Biaxial strain in the (100) plane required for a given minimum direct gap of LaLuTa2O8 (C2)

Calculations with PBEsol in GPAW are used to find the biaxial strain in the (100) plane that gives LaLuTa2O8 (C2) a minimum direct gap of 3.919 eV, with a tolerance of 0.007 eV. Runs are available at -3.6, -2.4, -1.2 and 0 % and at no intermediate or further settings.

The run at 0 % is the first and gives 4.011 eV. The first run used a setting at one end of the available range, and the result was too high. Only settings on one side are therefore left, and -1.2 % was run next. It gave 3.969 eV. A linear estimate based on the last two runs gives -2.6 %. This is rounded to the nearest available setting, -2.4 %, which gives 3.924 eV. This meets the target within the tolerance. The search stops here, with three runs made in total.